We looked for the share of Se replaced by S that brings the band gap of In2CdSe4 (I-4) to 1.96 eV (tolerance 0.03 eV), calculating with r2SCAN in GPAW. We can carry out calculations at 0, 25, 50, 75 and 100 %, and at no other settings.

The first run, at 75 %, gives 1.78 eV.
The value lies below the target, so a second point at 50 % was calculated to fix the direction. It gives 1.64 eV.
That step went the wrong way, so we tried 100 %, on the other side, which gives 1.98 eV.
That meets the tolerance, and the search finishes after three runs.
Between the runs, an exact 1.96 eV corresponds to roughly 97.5 %.